We sought, among 10 carbon-doped crystals that contain nitrogen, one with a substitution energy of 3.47 eV, within 0.07 eV. The substitution energy was calculated for one candidate at a time, using SevenNet-l3i5 in SevenNet 0.13.0.

Earlier calculations provide the change in volume per atom for every candidate, as given below.

| candidate | crystal structure | defect | change in volume (%) |
|---|---|---|---|
| Ge3N4 | Fd-3m | C-doped, cell of 28 atoms | 0.397 |
| Sc2InN3 | Immm | C-doped, cell of 30 atoms | 0.426 |
| Ge2SnN4 | Imma | C-doped, cell of 28 atoms | 0.271 |
| Ga5InN6 | Cm | C-doped, cell of 36 atoms | 0.307 |
| ScAl2N3 | P-3m1 | C-doped, cell of 36 atoms | 0.519 |
| BaCa3Zn2N4 | Amm2 | C-doped, cell of 30 atoms | 1.181 |
| Sc5InN6 | P-3m1 | C-doped, cell of 36 atoms | 0.646 |
| ScN | P6_3/mmc | C-doped, cell of 32 atoms | 0.847 |
| HfTiN2 | P4/mmm | C-doped, cell of 32 atoms | 0.508 |
| ScGaN2 | R-3m | C-doped, cell of 28 atoms | 0.457 |

For carbon-doped crystals that contain nitrogen, earlier results indicate that the substitution energy is mostly higher where the change in volume per atom is larger. This served as a guide in the search.

We began with C-doped Ge2SnN4, whose substitution energy comes out as 1.85 eV. Next, C-doped ScN was chosen for its larger change in volume per atom of 0.847 %, since the previous value was too low. It yields 3.52 eV. Accordingly, this is the crystal being sought, found after two runs.